## Finding the biaxial strain in the (11-20) plane that gives SiC (wurtzite) the wanted volume per atom

At what biaxial strain in the (11-20) plane does the volume per atom of SiC (wurtzite) come to 10.511 Å³, within 0.020 Å³? This is settled by calculations with VASP using PBEsol. It should be kept in mind that the available settings are limited to 0, +0.8, +1.6 and +2.4 %.

Starting at 0 %, one obtains 10.357 Å³.

The result so far was too low, and since stretching a crystal usually gives it more volume, the next run used +0.8 %, which gave 10.497 Å³.

Since 10.497 Å³, obtained at +0.8 %, meets the target of 10.511 Å³, the search concludes after two runs.